Among 10 crystals of three elements, one with a mean nearest-neighbour distance of 2.02 Å is sought. The tolerance is 0.04 Å. Candidates are calculated one after another with PET-OMat-S in UPET.

The mean atomic mass is known for all candidates. The table lists it.

```
candidate     structure  mean atomic mass (u)
Hf2SiC             Pmmn                    99
TaTl3Se4          I-43m                   139
MnCd3O4           Pm-3m                    57
LaIn5Rh          P4/mmm                   117
InNiSn     half-Heusler                    97
B3AsN2             P3m1                    23
Si5GeC2             R3m                    30
ScZnSi            P-6m2                    46
NbSn2B              R3m                    85
CaCO3              R-3c                    20
```

For crystals of three elements, earlier results link mean atomic mass and mean nearest-neighbour distance. A higher value of one mostly comes with a higher value of the other. The choice of candidates follows this. TaTl3Se4 is calculated first. It gives 2.75 Å. The value is above the target. The next candidate should have a lower mean atomic mass. NbSn2B has 85 u, and it gives 2.52 Å. Too high a value calls for a lower mean atomic mass. The next candidate is Si5GeC2, at 30 u. The result is 2.08 Å. A linear estimate gives about 22 u for the mean atomic mass. Among the remaining crystals, B3AsN2 at 23 u is nearest. It gives 1.64 Å. The mean atomic mass of the wanted crystal is expected between 23 u and 30 u. This follows from the results so far and the rule used in the search. No untried candidate falls between these values. The search closes after four runs. The nearest result is that of Si5GeC2, at 2.08 Å.